# The hunt through crystals that contain zirconium for a given elastic constant C44

Which of 11 crystals that contain zirconium has an elastic constant C44 of 153.44 GPa, within 5.00 GPa? To find out, the elastic constant C44 is calculated with PET-OMat-S in UPET 0.3.1, one candidate at a time. Earlier calculations give the formation energy of each candidate, as listed below.

| candidate | structure | formation energy (eV/atom) |
|---|---|---|
| Zr5C2N3 | R-3m | -1.4977 |
| ZrV2N3 | P-3m1 | -1.2234 |
| Zr6AlSn | Pm-3 | -0.3057 |
| ZrMoSiC | R3m | -0.3850 |
| Zr2FePd3 | R-3m | -0.4417 |
| Zr3Sn3N8 | R3 | -0.5727 |
| Zr2Ta2VN5 | P-6m2 | -1.2467 |
| Zr2Hf2NbVN6 | P3m1 | -1.5294 |
| Zr2Rh3Mo | R-3m | -0.5199 |
| ZrHfTi4N6 | P3m1 | -1.7610 |
| Zr4HfN5 | I4/m | -1.8181 |

Within crystals that contain zirconium, earlier results link a higher formation energy to a lower elastic constant C44 in most cases. That link steers the choice.

1. Calculated first, Zr2Ta2VN5 yields an elastic constant C44 of 142.34 GPa.
2. The value is below the target, so the next choice is Zr5C2N3, with a lower formation energy of -1.4977 eV/atom, and it gives 154.63 GPa.

The value lies within the tolerance, which makes this crystal the answer to the search.